Among 16 crystals that contain cadmium, one with a maximum zone-centre phonon frequency without LO shift within 70.0 cm⁻¹ of 460.3 cm⁻¹ is sought. Calculations with r2SCAN+D3(BJ) in the unnamed code are run for one candidate at a time.

From earlier calculations, the candidates have the following values of the mean nearest-neighbour distance.

\begin{tabular}{lrr}
\hline
candidate & structure & mean nearest-neighbour distance (Å) \\
\hline
CdCl2 & R-3m & 2.639 \\
CdS & P6\_3mc & 2.532 \\
ZnGaIn3CdO8 & R3m & 2.055 \\
CdH6C2 & P2\_1/c & 1.207 \\
Zn4CdSe4S & Imm2 & 2.432 \\
Cd2SiGeN4 & I-4 & 1.888 \\
Cd4Hg2Te3Se3 & P3m1 & 2.703 \\
ZnCdCl4 & C2/m & 2.497 \\
Al2Cd2Se5 & P-3m1 & 2.489 \\
HfCdO3 & R-3 & 2.076 \\
CdP2 & Pna2\_1 & 2.288 \\
CdTiO3 & R3c & 1.938 \\
CdCN2 & R-3m & 1.511 \\
MgCdCl4 & C2/m & 2.534 \\
CdCl2 & CdI2 type & 2.639 \\
CdHg3O4 & Pm & 2.051 \\
\hline
\end{tabular}

Guided by earlier results for crystals that contain cadmium, the search assumes that a larger mean nearest-neighbour distance mostly means a lower maximum zone-centre phonon frequency without LO shift.

The first candidate is MgCdCl4, and its maximum zone-centre phonon frequency without LO shift comes out as 301.5 cm⁻¹. That is too low, so a crystal with a smaller mean nearest-neighbour distance comes next: Zn4CdSe4S, with 2.432 Å. It gives 301.0 cm⁻¹. Contrary to the rule of thumb, Zn4CdSe4S took the value further from the target. Clearly mean nearest-neighbour distance does not decide everything, and the search continues. Since the value is below the target, a candidate with a smaller mean nearest-neighbour distance is chosen: CdP2, at 2.288 Å. Its result is 470.7 cm⁻¹. The search ends here, since this crystal meets the target of 460.3 cm⁻¹.